We sought the biaxial strain in the (10-10) plane at which the minimum direct gap of Si5SnC6 (P3m1) reaches 3.019 eV within 0.007 eV, using HSE03 calculations in VASP. All structures used here were relaxed beforehand with PBEsol. Calculations are available only at the following settings: -3.6, -2.4, -1.2 and 0 %.

The first setting, 0 %, gives a value of 3.166 eV. Since the initial calculation was performed at the extreme setting and already exceeded the target, the search could continue in one direction only. The setting -2.4 % was examined next and yielded 3.072 eV. Drawing a straight line through the two most recent runs gives an estimate of about -3.8 %. The nearest setting available is -3.6 %, which yields 3.021 eV. This agrees with the target of 3.019 eV within the tolerance, and the search ends after three runs.